This search looks for the biaxial strain in the (0001) plane that gives Li2ZrN2 (P-3m1) a density of 4.60 g/cm³, within 0.01 g/cm³. All runs use LDA in VASP. The available settings are -1.6, -0.8, 0, +0.8 and +1.6 %. No others can be run.

At +0.8 %, the first calculation gives 4.49 g/cm³. The value so far is too low. It is known that stretching a crystal usually lowers its density. So the next setting is 0 %. It gives 4.54 g/cm³.

Drawing a straight line through the two latest runs points to about -0.96 %. So the next run is at -0.8 %, which gives 4.60 g/cm³. The target was 4.60 g/cm³. This result is within the tolerance. No further runs are needed.